Setting the in-plane stress of CrRh3 (Cu3Au type) by biaxial strain in the (001) plane

Calculations with PBEsol in VASP determine at which biaxial strain in the (001) plane the in-plane stress of CrRh3 (Cu3Au type) reaches −10.13 GPa, to within 1.00 GPa. Calculations are available only at -2, -1, +1 and +2 %.

Starting at −1 %, the value is −5.01 GPa. So far the result is too high. Because more stretching needs more tensile stress, the search moves to −2 %. The result there is −10.71 GPa. The value falls within the tolerance, and no further runs are needed. Interpolating between the runs places exactly −10.13 GPa at about −1.90 %.